# Finding the biaxial strain in the (001) plane that gives ScAl2GaN4 (P-42m) the desired maximum zone-centre phonon frequency without LO shift

The search described below seeks the biaxial strain in the (001) plane at which ScAl2GaN4 (P-42m) has a maximum zone-centre phonon frequency without LO shift of 683.4 cm⁻¹, within 0.8 cm⁻¹, with every run done with PBEsol in VASP 6.6.1. Runs are available at 0, +1.2, +2.4 and +3.6 % and at no other settings, which means the setting in question can only be one of these.

The initial run is made at +2.4 % and gives 687.3 cm⁻¹. Being too high, this value calls for a second run to settle the direction, made at +3.6 % and giving 683.5 cm⁻¹. That is close enough to 683.4 cm⁻¹ to fall within the tolerance, and no further runs were needed.